# Finding the pressure that gives YAlO3 (P3m1) a chosen density

For YAlO3 (P3m1), the density is to be brought to 4.602 g/cm³ within 0.010 g/cm³ by choosing the pressure. Runs use PBEsol in GPAW. The choice is restricted to 0, 2, 4 and 6 GPa.

At 2 GPa, the first calculation gives 4.719 g/cm³.
The value so far is too high. Since pressure raises the density, the next setting is 0 GPa, on the side this points to. It gives 4.608 g/cm³.
That is within the tolerance, so the search ends here.